Which biaxial strain in the (0001) plane gives SiC (P6_3mc) an in-plane stress of −8.121 GPa, within 1.000 GPa? Runs with r2SCAN in GPAW 26.7.0 are used to find it. Runs are available only at -2.4, -1.2, +1.2 and +2.4 %.

Run one is at −2.4 % and gives −16.498 GPa. So far the result is too low. Because more stretching needs more tensile stress, the search moved to +1.2 %. That run gave 7.080 GPa.

The last two runs, joined by a straight line, point to about −1.1 %. The next run is at −1.2 %, the nearest setting. It gives −7.845 GPa. The target of −8.121 GPa is reached within the tolerance. The search ends here after three runs.

Each run described above appears in the table below. The order is the order of computation.

```
strain (%)  in-plane stress (GPa)
−2.4                      −16.498
1.2                         7.080
−1.2                       −7.845
```